Using VASP with r2SCAN, candidates from 17 crystals that contain magnesium are calculated one by one until the band gap matches 3.29 eV within 0.20 eV. Earlier calculations give the mean nearest-neighbour distance of each candidate, listed in the table below.

| candidate | structure | mean nearest-neighbour distance (Å) |
|---|---|---|
| Mg2ScNbO6 | P4/mmm | 2.0702 |
| La2MgHfO6 | R-3 | 2.1248 |
| MgZn2BeTe4 | P3m1 | 2.5967 |
| MgZn2S3 | P-3m1 | 2.5454 |
| Mg3ZnO4 | Pm-3m | 2.1095 |
| MgTiO3 | P4mm | 1.8778 |
| Mg4TeSe3 | P-43m | 2.6110 |
| MgHgTe2 | R3m | 2.8117 |
| MgO | Pm-3n | 1.9684 |
| Ba2MgB2O6 | R-3m | 1.6995 |
| Y2MgC2 | P-6m2 | 2.3298 |
| CaMg2Sb2 | P-3m1 | 2.9336 |
| MgCd | Amm2 | 3.0446 |
| MgCd3Se4 | P-43m | 2.6052 |
| Mg2Cd3HgTe6 | C2 | 2.8171 |
| LiMg2Ag3 | P-3m1 | 2.7954 |
| MgCdHgTe3 | Imm2 | 2.8176 |

The choice is guided by earlier results for crystals that contain magnesium, where a smaller band gap is mostly found together with a larger mean nearest-neighbour distance.

The search begins with Mg4TeSe3, whose band gap is 2.69 eV. Too low. A smaller mean nearest-neighbour distance is needed, so MgZn2S3 (2.5454 Å) is next, giving 1.09 eV. For MgZn2S3, the value moved the wrong way. The mean nearest-neighbour distance alone does not decide the outcome, so we keep going. Since the result is too low, we pick a crystal with a smaller mean nearest-neighbour distance, namely MgO (1.9684 Å), and get 3.40 eV. The search among the candidates therefore ends with this crystal, whose result lies within the tolerance.